The question is at which biaxial strain in the (100) plane the density of SiGe4 (C2/m) reaches 4.68 g/cm³, within 0.01 g/cm³. Calculations with Tersoff in LAMMPS answer it. Runs are available only at the following settings: -1.6, -0.8, 0, +0.8 and +1.6 %.

Starting at 0 % gives a value of 4.79 g/cm³.
It is known that stretching a crystal usually lowers its density. The value reached so far is too high. The next run therefore uses +1.6 %. Its result is 4.68 g/cm³.
This value counts as a match for the target of 4.68 g/cm³. The search ends here.